The question here is at which shear strain between [1-100] and [11-20] the band gap of La2O3 (P-3m1) reaches 4.178 eV, to within 0.006 eV. We answer it with r2SCAN calculations in VASP. Structures were not relaxed in these runs but taken from a prior relaxation with PBEsol. The set of possible runs is fixed: 0, +2.25, +4.5 and +6.75 %.

At +6.75 %, the first value obtained is 4.127 eV.

The first setting tried sits at the edge of the range, and the result was too low. Only settings on one side are left to try. +4.5 % comes next and yields 4.175 eV.

This meets the target of 4.178 eV within the tolerance, so no further runs are needed.